At which pressure does the volume per atom of LiNbO3 (R-3c) reach 9.9 Å³, within 0.1 Å³? I answer this with SevenNet-0+D3(BJ) calculations in SevenNet. Only the following settings can be used for a run: 0, 4, 8 and 16 GPa.

I start at 4 GPa, which gives 10.6 Å³. The value so far is too high. Since pressure lowers the volume per atom, I moved to 16 GPa, which gave 9.9 Å³. The value is within the tolerance, which completes the search in two runs.